Using MACE and MACE-MPA-0+D3(BJ), we look for the biaxial strain in the (0001) plane at which the calculated density of CuI (P3m1) equals 6.147 g/cm³, allowing a deviation of 0.020 g/cm³. The calculations in this exercise can only be run at the following settings: -2, -1, 0, +1 and +2 %.

The first calculation, at −2 %, yields 6.458 g/cm³. Since the value is too high and stretching a crystal usually lowers its density, there is no need to test settings on the other side. The next run, at 0 %, produces 6.249 g/cm³. A linear estimate from the last two runs puts the target at roughly +1.0 %. The nearest setting available is +1 %, which gives 6.152 g/cm³. This meets the target of 6.147 g/cm³ within the tolerance, and the search is complete.